Sought: the biaxial strain in the (010) plane at which TaNbO5 (Pmc2_1) has a density of 4.564 g/cm³, within 0.010 g/cm³. Calculations with PET-MAD-S 1.6 in UPET 0.3.1. Runs are possible only at -1.2, 0, +1.2 and +2.4 %.

First run at +1.2 % gives 4.614 g/cm³.

Current value: too high. Because stretching a crystal usually lowers its density, the search moves to +2.4 % and obtains 4.566 g/cm³.

That matches 4.564 g/cm³ within tolerance, and the search stops here, after two runs.